## Finding the right mean nearest-neighbour distance among crystals that contain zinc

We look for a crystal with a mean nearest-neighbour distance of 2.869 Å, within 0.030 Å, among 17 crystals that contain zinc, calculating one candidate after another with PET-MAD-S 1.6 in UPET 0.3.1. The table below gives the mean atomic mass, already known, for each of the candidates.

| candidate | mean atomic mass (u) |
|---|---|
| ZnIn2 (I4/mcm) | 98.34 |
| MgZn3PbS5 (R3m) | 58.79 |
| Zn3CdS4 (P3m1) | 54.60 |
| ZnCO3 (R-3c) | 25.08 |
| Hf2Zn (I4/mmm) | 140.79 |
| MgZnHgTe3 (C222_1) | 112.18 |
| Zn4S3O (P6_3mc) | 46.71 |
| ZnCdSn2As4 (I-4) | 89.36 |
| ZnCdTeSe (P3m1) | 96.09 |
| Zn2Cd3HgTe6 (P3m1) | 119.51 |
| SrZnF4 (Cmc2_1) | 38.17 |
| ZnAl6Pd (Pmmm) | 41.71 |
| CaHfZnIr (F-43m) | 119.04 |
| Zn3Ru (I4/mmm) | 74.30 |
| Zn4HgS5 (R3m) | 62.24 |
| MgZn3Te4 (P6_3mc) | 91.36 |
| Zn2SeO (P-4m2) | 56.43 |

The choice is guided by what earlier results show for crystals that contain zinc: those with a higher mean atomic mass mostly also have a larger mean nearest-neighbour distance.

For ZnAl6Pd, the first crystal calculated, the mean nearest-neighbour distance is 2.715 Å.

The result falls short, pointing to a crystal with a higher mean atomic mass. We take Zn3CdS4, at 54.60 u, and obtain 2.355 Å.

The result for Zn3CdS4 is further from the target than before, against the rule of thumb, which means the mean atomic mass does not tell the whole story. The search goes on regardless. Since the value is below the target, a crystal with a higher mean atomic mass comes next. ZnIn2, whose mean atomic mass is 98.34 u, yields 2.861 Å.

That settles it: this is the crystal that meets the target of 2.869 Å.